Calculations with PBEsol, run in VASP, can tell us at which pressure the lattice parameter a of InAg3 (Cu3Au type) comes to 3.9902 Å, within a tolerance of 0.0090 Å. Only the following settings can be computed: 0, 5, 10, 15 and 20 GPa.

Starting at 5 GPa, the calculation returns 4.0800 Å.

The value so far is too high. Since pressure usually shortens the lattice parameters, the next setting to try is 15 GPa, on the side this points to. It gives 3.9942 Å. This is close enough to the target of 3.9902 Å, so the search stops after two runs.